The pressure at which Nb (bcc) attains a given density of states near the Fermi level

Which pressure brings the density of states near the Fermi level of Nb (bcc) to 1.40 states/eV per atom, within 0.01 states/eV per atom, was established by successive PBEsol calculations with ABINIT. Calculations are available only at 0, 3, 6 and 12 GPa, so the search is confined to these settings.

Starting at 0 GPa, the calculation gives 1.50 states/eV per atom.
With the first run placed at one end of the range of settings and its result too high, the remaining candidates all lay on one side, and the following run, at 6 GPa, gave 1.45 states/eV per atom.
A linear estimate based on the two most recent runs places the target near 12.0 GPa, so the next calculation is made at 12 GPa, the closest available setting. It yields 1.40 states/eV per atom.
That result falls within the tolerance, which brought the search to an end.